**Which of the crystals that contain silicon has the wanted minimum direct gap**

The task is to find, among 11 crystals that contain silicon, a crystal with a minimum direct gap of 5.9 eV, within 0.2 eV. We calculate the minimum direct gap for one candidate after another, with PW91 in Quantum ESPRESSO.

For reference, we list the mean nearest-neighbour distance of each candidate. These values come from earlier calculations.

```
candidate,structure,mean nearest-neighbour distance (Å)
SiO2,fluorite,1.9807
Mg2SiO4,spinel,1.7959
SnSiO4,Cmmm,1.8518
SiO2,P3_221,1.6224
SiO2,P4_2/mnm,1.7742
SiC,R3m,1.8944
SiO2,P6_222,1.6206
SiO2,rutile,1.7727
MgSiAs2,I-42d,2.4490
SiC,zinc blende,1.8972
Si3N4,I-43d,1.7560
```

To choose among the candidates, we use a trend seen in earlier results for crystals that contain silicon: those with a larger mean nearest-neighbour distance mostly show a smaller minimum direct gap.

We start the search with SiC (zinc blende) and obtain 4.6 eV. That lies below the target, so we look for a smaller mean nearest-neighbour distance. The choice is SiO2 (rutile), whose mean nearest-neighbour distance is 1.7727 Å, and the result is 5.2 eV. A linear estimate gives a mean nearest-neighbour distance of about 1.6275 Å. Among the remaining candidates, SiO2 (P3_221) comes closest at 1.6224 Å. It gives 6.1 eV. This is close enough to the target, so we have found the crystal in question.